The aim is to find the biaxial strain in the (001) plane giving ZrHfGe2O8 (I-4) a minimum direct gap of 4.341 eV, accurate to 0.030 eV. Each run is a PBE calculation in VASP 6.6.1. Before these calculations, all structures had been relaxed using PBEsol. Any answer must be taken from the settings that can actually be run, which are -1.5, -0.75, 0, +0.75 and +1.5 %.

We start at 0 %, which gives 4.222 eV.

The value is too low, but one run alone does not tell us which way to move. A second run at -0.75 % gives 4.349 eV. That is within the tolerance, and the search is complete.